Which of 10 crystals of three elements reaches a minimum direct gap of 1.90 eV, within 0.10 eV? Candidates are calculated one after another with AM05 in ABINIT. The calculations used structures previously relaxed with HSE06.

The table gives the known mean atomic mass of every candidate.

```
candidate  structure  mean atomic mass (u)
SrBi2O6        P-31m                    67
InBN2            R3m                    38
Ba5TeSe4        I4/m                   113
GaBN2            R3m                    27
Ca5TeSe4        I4/m                    64
Na2CO3      P6_3/mmc                    18
MgBe2N2        P-3m1                    14
MgBe2As2       P-3m1                    38
SrSnO3        I4/mcm                    51
W2SO5           P4mm                    60
```

The choice is guided by earlier results for crystals of three elements: where the mean atomic mass is higher, the minimum direct gap is mostly smaller.

1. Candidate one, GaBN2, yields 3.46 eV.
2. To bring the value down, W2SO5 (mean atomic mass 60 u, so higher) is tried: 0.58 eV.
3. From a straight line through the last two points, the target lies at a mean atomic mass of roughly 45 u. SrSnO3, with 51 u, comes closest and gives 1.89 eV.

That meets the target within the tolerance. This crystal is the one sought, and the search ends here.